Among 13 crystals that contain boron, we look for one whose Young's modulus comes to 130.9 GPa within 10.0 GPa, calculating the Young's modulus with PET-OMAD-S in UPET for one candidate after another.

Previous calculations have already established the formation energy of the candidates, and these values are listed here.

| candidate | formation energy (eV/atom) |
|---|---|
| ScZr2B6 (R-3m) | −1.041 |
| Al2InBSb4 (P3m1) | 0.181 |
| SrB2C2 (I4/mcm) | −0.311 |
| B6Sb (R-3m) | 0.009 |
| LiCuB2C2 (Imm2) | −0.080 |
| InB3P4 (P-43m) | 0.018 |
| Sc6AlB2Sb (P4/mmm) | −0.520 |
| Al2InB3N6 (P3m1) | −0.680 |
| GaB2SbAs2 (I-4m2) | 0.130 |
| Ga7BP8 (Pm) | −0.352 |
| Ga3BSbP3 (Pmm2) | −0.151 |
| InB5Sb5As (Cm) | 0.387 |
| B5P3N2 (Imm2) | −0.436 |

Earlier results for crystals that contain boron show that those with a higher formation energy mostly have a lower Young's modulus. This guides the choice among the candidates. The first candidate is Sc6AlB2Sb, whose Young's modulus comes out as 158.1 GPa. The value is above the target, and the next candidate is therefore Ga7BP8, whose formation energy of −0.352 eV/atom is higher. Its result is 132.3 GPa. That agrees with 130.9 GPa within the tolerance, so this crystal is the one we were looking for.